### Which of the crystals of four elements has the wanted density

The candidates are 11 crystals of four elements. The goal is a density of 7.35 g/cm³, within 0.10 g/cm³. We calculate the density of one candidate after another, with r2SCAN+D3(BJ) in VASP 6.6.1.

Known values of the mean atomic mass for all candidates:

<table>
<tr><th>candidate</th><th>structure</th><th>mean atomic mass (u)</th></tr>
<tr><td>GaBiTeSe2</td><td>R3m</td><td>113</td></tr>
<tr><td>GeSnSeS3</td><td>P3m1</td><td>61</td></tr>
<tr><td>Hf2TeSe2S</td><td>Pm</td><td>112</td></tr>
<tr><td>BaCuTeF</td><td>P4/nmm</td><td>87</td></tr>
<tr><td>VAgP2Se6</td><td>C2</td><td>69</td></tr>
<tr><td>Bi6Te3SeS5</td><td>Cm</td><td>125</td></tr>
<tr><td>Ga2In2AsP3</td><td>Pm</td><td>67</td></tr>
<tr><td>YTaSe5S</td><td>Pm</td><td>87</td></tr>
<tr><td>Bi5AsTe5Se4</td><td>P3m1</td><td>138</td></tr>
<tr><td>Ta2SnSe4S2</td><td>P3m1</td><td>96</td></tr>
<tr><td>W3MoTe2S6</td><td>Pm</td><td>91</td></tr>
</table>

We choose by mean atomic mass. For crystals of four elements, a higher mean atomic mass has mostly gone with a higher density.

First candidate: Ta2SnSe4S2. Result: 6.90 g/cm³.

This is too low, so we need a higher mean atomic mass. GaBiTeSe2 has 113 u. Its result is 6.85 g/cm³.

The result for GaBiTeSe2 moved away from the target. This goes against the rule of thumb. So the mean atomic mass is not all that counts. The search goes on. Since the result is too low, we moved to a higher mean atomic mass and calculated Bi6Te3SeS5 (125 u), obtaining 7.10 g/cm³.

A linear estimate from the last two results gives a mean atomic mass of about 137 u. The closest remaining candidate is Bi5AsTe5Se4 (138 u). Its result is 7.41 g/cm³.

The result meets 7.35 g/cm³. This is the crystal we sought, found after four runs.